Locating the strain along [001] under uniaxial stress that yields a desired density for Fe9CoPdPt (Pm)

The aim is a density of 10.14 g/cm³ (tolerance 0.01 g/cm³) for Fe9CoPdPt (Pm), to be reached by varying the strain along [001] under uniaxial stress. Calculations use EAM in LAMMPS 22 Jul 2025. The accessible settings are restricted to -1.6, -0.8, 0, +0.8 and +1.6 %.

At -1.6 %, the initial calculation yields 10.20 g/cm³. 0 % is chosen next because the value is too high and stretching a crystal usually lowers its density. This run gives 10.14 g/cm³. This lies within the tolerance, and the search ends after two runs.